The aim is to find the strain along [111] under uniaxial stress that brings the uniaxial stress of InP (zinc blende) to 1.9 GPa with a tolerance of 0.2 GPa. Calculations are carried out at the PET-OMat-S+D3(BJ) level in UPET 0.3.1. The search is restricted to the discrete settings -2, -1, +1 and +2 %.

A first run is performed at −1 % and gives −1.0 GPa. The present value is too low. Because more stretching needs more tensile stress, the appropriate next setting is +1 %, and this yields 1.0 GPa.

A linear estimate from the two latest runs gives approximately +1.9 %. Running at the nearest available setting, +2 %, yields 2.0 GPa. The result agrees with 1.9 GPa to within the tolerance, so the search ends here, after three runs in total.

For reference, the complete set of runs is given below in order of execution.

| strain (%) | uniaxial stress (GPa) |
|---|---|
| −1 | −1.0 |
| 1 | 1.0 |
| 2 | 2.0 |